To find out which strain along [0001] under uniaxial stress brought the transverse strain of NaAlPt3 (P6/mmm) to -0.51 % (within 0.05 %), I did a series of calculations in VASP 6.6.1 with PBE. Only the settings -2, -1, +1 and +2 % were available for runs, so I could not check anything in between.

My first run was at -1 %. It gave 0.28 %. The result so far was too high, and a crystal that is stretched in one direction usually shrinks across it. That pointed to +2 % as the next setting, which gave -0.51 %. That was within the tolerance of the target, so the search stopped there.